Using GPAW 26.7.0 with PBE0@PBE, I looked for the pressure at which the band gap of Li16Sb2N8O (R-3) came to 4.48 eV, allowing a deviation of 0.03 eV. Before these runs, the structures had already been relaxed with PBE. Runs were possible at 0, 3, 6 and 9 GPa and at no other settings.

Starting at 0 GPa, I got 4.25 eV. The result from the first run, made at an end setting, was too low. Because no setting existed past that end, the search could only continue in one direction, and 3 GPa gave 4.42 eV. Still not far enough, though the direction was right, so I continued to 9 GPa. That gave 4.70 eV. The target was bracketed by the runs at 3 GPa and 9 GPa. A run at 6 GPa, between those, gave 4.58 eV. Neither 3 GPa nor 6 GPa gave a result within the tolerance, although these two neighbouring settings straddled 4.48 eV. Interpolating linearly between them gave about 4.1 GPa. Of the two, 3 GPa came closest with 4.42 eV.

Below is the full list of runs, in the same order as they were made.

```json
[
  {"pressure (GPa)": 0, "band gap (eV)": 4.25},
  {"pressure (GPa)": 3, "band gap (eV)": 4.42},
  {"pressure (GPa)": 9, "band gap (eV)": 4.70},
  {"pressure (GPa)": 6, "band gap (eV)": 4.58}
]
```